Which of 14 crystals that contain tin has a density of 3.503 g/cm³, within 0.100 g/cm³? We calculate the density for one candidate at a time, with rVV10 in VASP 6.6.1.

We already know the mean atomic mass for each candidate:

| candidate | mean atomic mass (u) |
|---|---|
| NbSnS4 (P2/m) | 57 |
| SnTe2 (CdI2 type) | 125 |
| HfSnN2F2 (P-4m2) | 61 |
| CdAg2SnO4 (P4mm) | 64 |
| PtSn3S8 (P-3m1) | 67 |
| MoSnTe4 (P3m1) | 121 |
| MoSnSe3S (P3m1) | 81 |
| SnCl2 (CdI2 type) | 63 |
| Si2SnO6 (C2) | 30 |
| TiSnTe4 (P3m1) | 113 |
| GeSnS2 (Pmn2_1) | 64 |
| SnSeS (P-6m2) | 77 |
| Sn3TeSe5 (R3) | 98 |
| GeSnO2 (Pmn2_1) | 56 |

Earlier results for crystals that contain tin show that those with a higher mean atomic mass mostly have a higher density. We use this to guide the choice.

We start with HfSnN2F2. The result is 8.128 g/cm³. This is too high. So we pick a crystal with a lower mean atomic mass: Si2SnO6, with 30 u. It gives 3.570 g/cm³. This is the crystal we are looking for, so the search ends.